Which of 11 crystals of four elements has a minimum direct gap within 0.10 eV of 3.78 eV? Candidates are calculated one by one with PBE+D4 in CP2K 2026.2. Before the present calculations, each structure was relaxed with PBE. Known values of mean atomic mass for all candidates are listed here.

```
candidate   structure  mean atomic mass (u)
MgCd5Se3S3       P3m1                 76.62
Al3GaIn2N6         Cm                 38.70
GaCuSeS            Cc                 61.08
Na2ZnSi2O6       Fdd2                 23.96
Li2MgSb2O7     I4/mmm                 32.81
GaCuAsBr          R3m                 72.02
MgZn2CdO4          Cm                 41.43
B4SbAs2P         Pmm2                 43.23
InBiSO2          I4mm                 77.57
CsRbGa2S4          C2                 60.76
Al4SbAsP2          Cm                 45.82
```

The candidates are crystals of four elements. For such crystals of four elements, earlier results link a higher mean atomic mass with a smaller minimum direct gap in most cases. The choice relies on this link. GaCuSeS is calculated first and gives 0.28 eV. To bring the value up, Na2ZnSi2O6 is calculated next, with a lower mean atomic mass of 23.96 u. It yields 3.85 eV. With this result the target of 3.78 eV is met, and the search stops after two runs.